### Progress on matching a set minimum direct gap among crystals of space group Imma

The question for this part of the work was which of 8 crystals of space group Imma reaches a minimum direct gap of 1.3 eV, within 0.2 eV. We answered it with GLLB-SC calculations in GPAW 26.7.0, one candidate after another. We took the crystal structures as relaxed earlier with PBEsol. Below, each candidate appears with its mean atomic mass, which was available from the outset.

| candidate | mean atomic mass (u) |
|---|---|
| Si2GeN4 | 26.4 |
| MgAlGaO4 | 26.4 |
| ZnCdSnO4 | 51.5 |
| HfSnS4 | 70.9 |
| Mg2TiO4 | 22.9 |
| Si2Ge | 42.9 |
| CoSbO4 | 40.8 |
| SrZrO3 | 45.4 |

Since earlier work on crystals of space group Imma found that a higher mean atomic mass usually accompanies a smaller minimum direct gap, the candidates were chosen with this in mind.

The first candidate was MgAlGaO4, whose minimum direct gap came out as 6.9 eV. That was higher than wanted, so the search continued with HfSnS4, which has a higher mean atomic mass at 70.9 u. Its result was 1.3 eV. This is the crystal that was sought, so the search ended here after two runs.